Which of 10 lead-doped crystals has a change in volume per atom of 5.0 %, within 0.2 %? The change in volume per atom is calculated with MACE-MPA-0+D3(BJ) in MACE 0.3.16, one candidate at a time. Here is the distance to the site's neighbours for each candidate, taken from earlier calculations.

| candidate | crystal structure | defect | mean distance to neighbours (Å) |
|---|---|---|---|
| Sb2SeSI2 | P2_1/m | Pb-doped, cell of 24 atoms | 2.917 |
| Rb3InS3 | C2/m | Pb-doped, cell of 28 atoms | 2.703 |
| MgZnAl4O8 | F-43m | Pb-doped, cell of 28 atoms | 2.216 |
| In6Te3Se2S | P3m1 | Pb-doped, cell of 48 atoms | 2.812 |
| Sb2TeSe2 | R3m | Pb-doped, cell of 35 atoms | 3.022 |
| AlInCdO4 | R3m | Pb-doped, cell of 28 atoms | 2.176 |
| GaTe | P-6m2 | Pb-doped, cell of 32 atoms | 2.820 |
| In3AgP2Se2 | P-4m2 | Pb-doped, cell of 32 atoms | 2.679 |
| AlGa2In3P6 | Cm | Pb-doped, cell of 36 atoms | 2.701 |
| ScGaBi2O6 | R3 | Pb-doped, cell of 40 atoms | 2.561 |

Earlier results for lead-doped crystals show that those with a larger distance to the site's neighbours mostly have a smaller change in volume per atom, which helps guide the choice. The search opens with Pb-doped Sb2TeSe2, and the result is 1.0 %. That is too low, so a crystal with a smaller distance to the site's neighbours is next: Pb-doped ScGaBi2O6, whose distance to the site's neighbours is 2.561 Å. It gives 0.2 %. Here the rule of thumb fails: Pb-doped ScGaBi2O6 lands further from the target. Distance to the site's neighbours is clearly only part of the picture. The search continues. Since the value falls short, we turn to Pb-doped AlInCdO4, with a smaller distance to the site's neighbours of 2.176 Å. The result is 5.0 %. This is the crystal we were looking for, found after three runs.